Using revPBE in VASP 6.6.1, I vary the shear strain between [0001] and [11-20] until the band gap of GaP (wurtzite) is 1.25 eV to within 0.01 eV. The settings open to me are 0, +1.8, +3.6 and +5.4 %, and nothing else.

Run 1 at 0 %: 1.31 eV. My starting point was already at the end of the range, and the result there was too high. That leaves only one direction to go, so the next run was +1.8 %, which gave 1.29 eV.

Drawing a straight line through the last two points puts the target near +5.4 %. At +5.4 %, the nearest available, the result is 1.21 eV. The linear estimate from the last two runs is about +3.6 %. I used +3.6 %, the closest setting, and got 1.26 eV. That matches 1.25 eV within tolerance. Done.